From 10 crystals that contain zinc, a crystal with a band gap of 0.458 eV, within 0.100 eV, was sought. Each candidate was calculated individually with PBE+D3 in VASP. Structural relaxation had been carried out beforehand with PBE+D3(BJ), and those structures were used without change.

The following table gives the mean atomic mass of each candidate, which was available beforehand.

```
candidate	mean atomic mass (u)
Mg2ZnCl6 (C2/m)	36.30
MgZnBr4 (P2/m)	68.22
Zn2BrCl3 (P3m1)	52.84
ZnCdBrCl3 (P3m1)	60.67
Zn2AsBr (R3m)	71.40
Zn3Sn5O8 (P4mm)	57.36
Zn3CdBr2Cl6 (P3m1)	56.75
Zn3Pb5O8 (P4mm)	85.01
ZnCd2SnO4 (Pmm2)	59.11
ZnCd3Br2Cl6 (P3m1)	64.59
```

Earlier results for crystals that contain zinc showed that those with a higher mean atomic mass mostly had a smaller band gap. This guided the choice of candidates. The first candidate was Mg2ZnCl6, for which the band gap came out as 4.588 eV. Since the value exceeded the target, the next candidate had a higher mean atomic mass. This was MgZnBr4 (68.22 u), which gave 3.307 eV. The next candidate, Zn3Pb5O8, was chosen for its higher mean atomic mass of 85.01 u, because the previous value was too high. It gave 0.442 eV. This matched the target of 0.458 eV within the tolerance, so this crystal was the one being looked for.